**Biaxial strain in the (110) plane needed to reach a target density in Hf2SiGeO8 (I-4)**

For Hf2SiGeO8 (I-4), the question is which biaxial strain in the (110) plane gives a density of 8.12 g/cm³, within 0.02 g/cm³. Calculations with MACE-MPA-0, run in MACE, are used to answer it. Calculations are available only at the following settings: -2.4, -1.2, 0, +1.2 and +2.4 %.

The search starts at 0 %, and the value there is 7.90 g/cm³.

The value so far is too low. Since stretching a crystal usually lowers its density, the next setting to try is -1.2 %, which gives 8.02 g/cm³.

From the last two runs, a linear estimate places the target at roughly -2.2 %. The next run is at -2.4 %, the closest available setting, and yields 8.13 g/cm³.

This is close enough to 8.12 g/cm³ to stop, after three runs in total.

All runs discussed so far are collected in the following table, in the order they were made.

```
strain (%)	density (g/cm³)
0	7.90
-1.2	8.02
-2.4	8.13
```